Problem: find the shear strain between [100] and [001] for which the mean nearest-neighbour distance of Bi2TeO2 (I4/mmm) is 2.542 Å, within 0.001 Å. Method: calculations with PBEsol, carried out in Quantum ESPRESSO. Runs are possible at 0, +1.5, +3 and +4.5 % and at no other setting.

The search begins with a run at 0 %, which gives 2.552 Å. Next comes +1.5 %, which gives 2.542 Å. It is chosen because the first run, made at the extreme setting, gave a value that was too high, so only settings on the opposite side are left to try. This meets the target of 2.542 Å within the tolerance, and the search ends.